This search aims to identify, among 9 crystals that contain chromium, one whose Fermi velocity equals 4.759 ×10⁵ m/s within 0.070 ×10⁵ m/s. The Fermi velocity of each candidate is computed individually with r2SCAN+rVV10 in VASP 6.6.1. The following table gives, for each candidate, the volume per atom taken from earlier calculations.

```
candidate  structure  volume per atom (Å³)
Cr2Al         I4/mmm                  12.2
CrMoCN          P3m1                   9.2
CrSe2      CdI2 type                  20.3
CrCo2Ge      Heusler                  11.4
ZrCrCN           R3m                  10.9
CrSi2       fluorite                  15.2
Cr2SbTe        P-6m2                  22.0
CrB             Cmcm                   8.2
CrMoN2          Pmm2                   9.1
```

Earlier results show a trend for crystals that contain chromium: those with a larger volume per atom mostly have a higher Fermi velocity. Candidates are chosen with this in mind.

The first candidate is CrMoCN, with a calculated Fermi velocity of 4.091 ×10⁵ m/s.

As the value is too low, a candidate with a larger volume per atom is selected, namely CrCo2Ge, with 11.4 Å³. Its result is 2.778 ×10⁵ m/s.

The result for CrCo2Ge moved away from the target, contrary to the rule of thumb, which shows that the volume per atom is not the only factor. The search continues. Since the value falls short of the target, the next candidate should have a larger volume per atom. The calculation for CrSe2, whose volume per atom is 20.3 Å³, gives 4.726 ×10⁵ m/s.

This crystal is therefore the one sought, and the search ends here.